The search covers 14 crystals of three elements, looking for a maximum zone-centre phonon frequency without LO shift of 385.1 cm⁻¹ within 20.0 cm⁻¹, and each candidate is calculated individually with SevenNet-l3i5 in SevenNet 0.13.0.

The candidates and their mean nearest-neighbour distances, as obtained in earlier calculations, are as follows:

| candidate | mean nearest-neighbour distance (Å) |
|---|---|
| NbBiO4 (I-4m2) | 2.06 |
| Al2NiCu2 (R3m) | 2.53 |
| AlNiAg (R3m) | 2.51 |
| ZrRh3B2 (P6/mmm) | 2.32 |
| CdHg4Te5 (Imm2) | 2.88 |
| Cu3SeS2 (P-6m2) | 2.26 |
| In2SbP (R3m) | 2.67 |
| AlW6Si (Pm-3) | 2.55 |
| Ta4CrC5 (R-3m) | 2.20 |
| MnCoB2 (P2_1/m) | 1.96 |
| Ni2RuSn (Heusler) | 2.62 |
| Fe2NiIr (P2/m) | 2.56 |
| Cu2AgGe (Pm) | 2.58 |
| AlInO3 (R32) | 1.99 |

In earlier results for crystals of three elements, those with a larger mean nearest-neighbour distance have mostly had a lower maximum zone-centre phonon frequency without LO shift, and this guides the choice here. Cu2AgGe was calculated first and gives a maximum zone-centre phonon frequency without LO shift of 206.0 cm⁻¹. The result is too low, so a crystal whose mean nearest-neighbour distance is smaller comes next. That is ZrRh3B2 (2.32 Å), which gives 574.8 cm⁻¹. A linear estimate from the last two results points to a mean nearest-neighbour distance of roughly 2.45 Å. The nearest remaining crystal is AlNiAg (2.51 Å), and its result is 379.9 cm⁻¹. Since this meets the target value 385.1 cm⁻¹, the search is finished.